Our question is simple to state: what biaxial strain in the (0001) plane brings the volume per atom of LaYAl2O6 (R32) to 11.069 Å³, to within 0.030 Å³? Calculations with MACE-MPA-0 in MACE 0.3.16 will tell us. Runs are available at -1.6, -0.8, 0, +0.8 and +1.6 % and at no other settings.

Starting at 0 %, the calculation returns 10.817 Å³. Our current value is too low. Because stretching a crystal usually gives it more volume, the next run uses +1.6 %, and the result is 11.082 Å³. This result is close enough to the target, so the search stops after two runs.